### Which pressure gives B4As2PN (Pmm2) the required mean nearest-neighbour distance

We search for the pressure that brings the mean nearest-neighbour distance of B4As2PN (Pmm2) to 1.716 Å within 0.001 Å, using PBE+D3(BJ) in GPAW 26.7.0. The setup permits calculations at 0, 1.5, 3, 4.5 and 6 GPa and at no other settings.

We start at 0 GPa and obtain 1.727 Å. The current result is too high, and pressure usually brings the atoms closer together. The search therefore tries 3 GPa next and obtains 1.719 Å.

A linear estimate from the last two results points to roughly 4.1 GPa, so the next run goes to 4.5 GPa, the closest available setting, and returns 1.716 Å. The result lies within the tolerance, which ends the search after three runs.